Which pressure brings the density of Ga2CO (P3m1) to a set value?

We look for the pressure that brings the density of Ga2CO (P3m1) to 5.79 g/cm³, with a tolerance of 0.02 g/cm³. Each run uses PBE in VASP. Only the settings 0, 2.5, 5, 7.5 and 10 GPa are available for runs.

The search begins at 0 GPa, which gives 5.42 g/cm³. The current value is too low. From physics we know that pressure raises the density, so 2.5 GPa is the sensible next choice. It yields 5.52 g/cm³. Drawing a straight line through the last two results puts the target near 9.3 GPa. The run at 10 GPa, the nearest setting, gives 5.80 g/cm³. The value is within the tolerance, and the search ends after three runs.